**Which biaxial strain in the (001) plane gives Pr2CuO4 (I4/mmm) the wanted volume per atom**

For Pr2CuO4 (I4/mmm), the biaxial strain in the (001) plane is varied until the volume per atom comes within 0.02 Å³ of 13.73 Å³. All runs use PBE in VASP. Calculations can be run at 0, +0.8, +1.6 and +2.4 % and at no other settings.

The first run, at 0 %, gives 13.42 Å³. The value so far is too low. It is known that stretching a crystal usually gives it more volume. The next setting is therefore +1.6 %. It gives 13.74 Å³. This lies close enough to the target of 13.73 Å³. The search stops after two runs.